A crystal with an elastic constant C11 of 357.29 GPa, within 10.00 GPa, is sought among 8 crystals of space group I-4m2. One candidate at a time is calculated with MACE-MPA-0+D3(BJ) in MACE 0.3.16.

We list the formation energy of the candidates in the table below. The values are taken from earlier calculations.

| candidate | formation energy (eV/atom) |
|---|---|
| AlGa4Sb5 | −0.11 |
| In3AsP2 | −0.18 |
| AlGa4As5 | −0.34 |
| ZnHg4Te5 | −0.15 |
| Ge2CO2 | −0.78 |
| ZrHfTiSiO8 | −3.37 |
| LaTaSi2O8 | −3.08 |
| CdHg4S5 | −0.30 |

The choice of candidates is guided by earlier results for crystals of space group I-4m2. In these, the elastic constant C11 is mostly lower when the formation energy is higher.

1. The first candidate is LaTaSi2O8, with an elastic constant C11 of 343.29 GPa.
2. The result is below the target. A lower formation energy is chosen next: ZrHfTiSiO8, with −3.37 eV/atom, which gives 363.93 GPa.

The crystal therefore meets the target. No further candidates were examined.